# Screening crystals of space group Cm for a set effective electron mass

This search runs through 12 crystals of space group Cm, one PBE calculation in the unnamed code at a time, until an effective electron mass of 0.12 mₑ, within 0.02 mₑ, turns up.

From earlier calculations, the band gap of each candidate is known. The values are as follows.

| candidate | band gap (eV) |
|---|---|
| Al2Ga4As3P3 | 1.127 |
| Sc2Al2InN5 | 1.664 |
| CaZn4CdO6 | 0.883 |
| Y4AlGaN6 | 1.732 |
| AlGa4InN6 | 1.531 |
| Zn3CdTe2SeS | 0.662 |
| YAlIn2N4 | 0.677 |
| GaIn5P6 | 0.534 |
| W2TeO9 | 1.418 |
| Zn4CdSe2S3 | 1.318 |
| Al2B3P2N3 | 0.733 |
| ScAl3In2N6 | 1.678 |

For crystals of space group Cm, earlier results link the two properties: where the band gap is larger, the effective electron mass is mostly larger too. That pattern steers the search. The search starts with Zn3CdTe2SeS. Its effective electron mass is 0.08 mₑ. To raise the value, we try Al2B3P2N3, with a band gap of 0.733 eV, which is larger. It returns 0.46 mₑ. Since the value lies above the target, we choose YAlIn2N4 for its smaller band gap, 0.677 eV. Its result is 0.14 mₑ. That matches the target of 0.12 mₑ, and the search ends after three runs.